This search looks among 13 films that contain silicon for a work function of 4.20 eV within 0.06 eV. Each candidate is calculated in turn with LDA in Quantum ESPRESSO 7.5.

Listed here is mean nearest-neighbour distance for the candidates, as found in earlier calculations.

\begin{tabular}{lrrr}
\hline
candidate & crystal structure & film & mean nearest-neighbour distance (Å) \\
\hline
Pt2SiGe(100) & Pmn2\_1 & 5.4 Å & 2.3892 \\
CoNiSi4(11-20) & R-3m & 3.7 Å & 2.2571 \\
LaSi(001) & Pnma & 5.9 Å & 2.6793 \\
Zr2Ti3Si5(010) & – & 10 Å, Zr at the surface & 2.6119 \\
SiC(11-20) & R-3m & 4.6 Å & 1.6302 \\
MnCoSi(010) & Pnma & 3.5 Å & 2.3107 \\
Ta2Si(101) & I4/mcm & 5.8 Å & 2.5379 \\
Ti4Si3C(001) & – & 10 Å, C at the surface & 2.2907 \\
VSi2(001) & Fddd & 6.2 Å & 2.4524 \\
TiSi2(001) & Fddd & 6.3 Å & 2.5094 \\
TiVCo2Si2(010) & P2\_1/m & 5.4 Å & 2.2782 \\
MnFe2Si(110) & Heusler & 5.8 Å & 2.3203 \\
PdSi(001) & Pnma & 9.1 Å & 2.3980 \\
\hline
\end{tabular}

For films that contain silicon, earlier results indicate that work function mostly falls where mean nearest-neighbour distance is larger. The search uses this to pick candidates.

1. The search begins with TiVCo2Si2(010), which gives 4.94 eV.
2. Since the result is above the target, Ta2Si(101) is chosen next for its larger mean nearest-neighbour distance of 2.5379 Å. Its result is 4.18 eV.

After two runs, Ta2Si(101) gives 4.18 eV, which is close enough to 4.20 eV.